### Identifying a crystal with a target density among crystals that contain carbon

The task was to identify which of 13 crystals that contain carbon has a density of 7.18 g/cm³ within 0.20 g/cm³. The density was computed successively for individual candidates with PBE+D3(BJ) in GPAW 26.7.0.

Below, each candidate is listed together with its known mean atomic mass.

| candidate | mean atomic mass (u) |
|---|---|
| MoTeC (Cmc2_1) | 78.52 |
| Zn2C (antifluorite) | 47.59 |
| Ge2CO2 (I-4m2) | 37.85 |
| NbPC2 (P6_3mc) | 36.98 |
| Si4SnC7 (P-6) | 26.26 |
| Si4PbC5 (I-4) | 37.96 |
| CO2 (P4_32_12) | 14.67 |
| SiPbCS (R3m) | 69.84 |
| Zr2CS2 (I4/mmm) | 51.72 |
| NbSbC2 (P6_3mc) | 59.67 |
| VBiC2 (P6_3mc) | 70.99 |
| GeC (rock salt) | 42.32 |
| ZnCdC2O6 (R-3) | 29.78 |

Among crystals that contain carbon, a higher mean atomic mass has mostly been found together with a higher density in earlier results, and the selection of candidates was guided accordingly.

1. The search started with Si4SnC7, whose density comes out as 3.29 g/cm³.
2. The value lies below the target. The next candidate, MoTeC, has a higher mean atomic mass of 78.52 u and gives 7.91 g/cm³.
3. A straight line through the two most recent results meets the target at a mean atomic mass near 70.26 u. The nearest remaining candidate, SiPbCS with 69.84 u, gives 5.34 g/cm³.
4. Fitting a straight line to the last two points, the target corresponds to a mean atomic mass near 76.05 u. VBiC2, at 70.99 u, is the nearest candidate left and yields 7.10 g/cm³.

This agrees with the target of 7.18 g/cm³ within the tolerance, so this crystal is the one sought, identified after four runs.